For AlP (zinc blende), the biaxial strain in the (001) plane that gives a minimum direct gap of 2.966 eV, within 0.020 eV, is sought with RPBE calculations in VASP. Only the settings 0, +0.75, +1.5 and +2.25 % are available for runs.

The search starts at +1.5 % and gets 2.861 eV.

Too low so far. With a single run the direction is unknown, so +0.75 % is tried next: 2.972 eV.

This is within tolerance of the target, 2.966 eV, and the search ends after two runs.